This entry searches 12 crystals that contain aluminium for one with an elastic constant C44 of 48 GPa, within 5 GPa. Candidates are calculated one by one with AM05 in VASP 6.6.1. The mean nearest-neighbour distance of each candidate is known from earlier calculations. The table lists them.

\begin{tabular}{lr}
\hline
candidate & mean nearest-neighbour distance (Å) \\
\hline
AlGa2Sb3 (I-4m2) & 2.6590 \\
AlCl3 (R-3c) & 2.3404 \\
AlGa2As3 (I-4m2) & 2.4579 \\
AlIr (CsCl type) & 2.5863 \\
Mg2AlCuSe4 (I-42m) & 2.4532 \\
Al3SbAs2 (I-4m2) & 2.5122 \\
AlAgTe2 (P3m1) & 2.7340 \\
AlN (wurtzite) & 1.8909 \\
AlSb (wurtzite) & 2.6727 \\
AlN (zinc blende) & 1.8954 \\
AlF3 (R-3c) & 1.8104 \\
AlNi (CsCl type) & 2.4788 \\
\hline
\end{tabular}

For crystals that contain aluminium, earlier results indicate that the elastic constant C44 is mostly lower where the mean nearest-neighbour distance is larger. The search uses this to decide which candidate to try.

Starting with AlSb gives an elastic constant C44 of 23 GPa.

Too low, so the search moves to a smaller mean nearest-neighbour distance. Al3SbAs2 has 2.5122 Å and gives 45 GPa.

This is the crystal searched for. The search ends.